At what biaxial strain in the (001) plane is the band gap of ZrSnPb2O6 (Pmm2) equal to 2.661 eV, within 0.005 eV? We settle this with PBEsol calculations in VASP 6.6.1. Only the settings -1, 0, +1 and +2 % can actually be computed here.

The first run, at 0 %, gives 2.675 eV.

This lies above the target. To see which way the value moves, we run at +2 % as well and get 2.562 eV.

Between 0 % and +2 % lies the answer, so we go to +1 % next. The result is 2.651 eV.

Neither 0 % nor +1 % gives a result within the tolerance, although the target of 2.661 eV lies between them. Of the two, +1 % comes closest with 2.651 eV. Drawing a straight line between the two results, we would reach the target at about +0.6 %.